**Matching a given ionisation energy among films that contain indium**

The aim is to find which of 13 films that contain indium has an ionisation energy of 5.03 eV, within 0.03 eV. The ionisation energy is calculated for one candidate at a time with PBE in Quantum ESPRESSO. Values of band gap from earlier calculations are available for all candidates and are given below.

| candidate | crystal structure | film | band gap (eV) |
|---|---|---|---|
| GaInP2(100) | Pmn2_1 | 8.1 Å | 1.71 |
| YSc2InN4(110) | – | 10 Å, In at the surface | 0.40 |
| Al2In2SbP3(11-20) | – | 8 Å, Sb at the surface | 1.35 |
| AlInAsP(11-20) | R3m | 8.2 Å | 1.36 |
| GaInSb2(11-20) | R3m | 4.5 Å | 1.01 |
| Al2GaIn2P5(010) | Cm | 8.0 Å | 1.42 |
| Ga2In3Sb4As(11-20) | R3m | 4.5 Å | 1.08 |
| Al5In2N7(11-20) | – | 11 Å, In at the surface | 1.29 |
| GaInN2(010) | Pmc2_1 | 5.9 Å | 0.86 |
| In2O3(0001) | R-3c | 9.8 Å | 1.36 |
| CsInI2(10-10) | P-3m1 | 4.5 Å | 2.30 |
| In4SbAsP2(010) | Cm | 8.7 Å | 0.93 |
| Ga2In3As2P3(100) | Imm2 | 8.3 Å | 1.04 |

Previous results for films that contain indium show band gap and ionisation energy rising together in most cases, those with a larger band gap having a higher ionisation energy. This was used to direct the search. Starting with Al2GaIn2P5(010), the calculated value is 5.48 eV. Since the result is too high, GaInSb2(11-20) is chosen next for its smaller band gap of 1.01 eV. Its calculated value is 4.83 eV. The straight line through the two latest results indicates a band gap of about 1.14 eV. Among those left, Ga2In3Sb4As(11-20), at 1.08 eV, is nearest. It yields 4.88 eV. The result lies below the target, so Al5In2N7(11-20), whose band gap is larger at 1.29 eV, is calculated next. It yields 5.05 eV. Its value lies within the tolerance, and it is thus the crystal sought.